Locating the share of In replaced by Ga that yields the required entropy at 298 K in InP (zinc blende)

Runs with PBEsol in VASP are used to determine the share of In replaced by Ga at which InP (zinc blende) has an entropy at 298 K of 32.4 J/(K·mol of atoms), within 0.3 J/(K·mol of atoms). Results can only be obtained for 0, 25, 50, 75 and 100 %.

The search begins at 50 %, which gives 29.4 J/(K·mol of atoms). This is too low, and a single run does not show which way to move, so a second run is made at 100 %. It gives 26.2 J/(K·mol of atoms). On a linear estimate from the two latest runs, the target lies near 3 %. The nearest setting is 0 %, giving 32.3 J/(K·mol of atoms). This lies within the tolerance, so the search ends here.